## The biaxial strain in the (11-20) plane at which Mg (hcp) reaches a chosen volume per atom

The aim of this search is to find the biaxial strain in the (11-20) plane at which the volume per atom of Mg (hcp) reaches 22.5 Å³, within 0.1 Å³. The question is answered with MACE-MPA-0 calculations in MACE 0.3.16. Only the settings -3.6, -2.4, -1.2 and 0 % are available for the runs.

The initial run is made at 0 % and gives 22.8 Å³. Stretching a crystal usually gives it more volume, as is known from physics. With the current value too high, this fixes the side on which the next setting lies, and -2.4 % was therefore run. Its result was 22.2 Å³. By a linear estimate from the two most recent runs, the target lies at about -1.2 %. The calculation at the nearest available setting, -1.2 %, gives 22.5 Å³. This result lies close enough to the target, so no further runs are needed.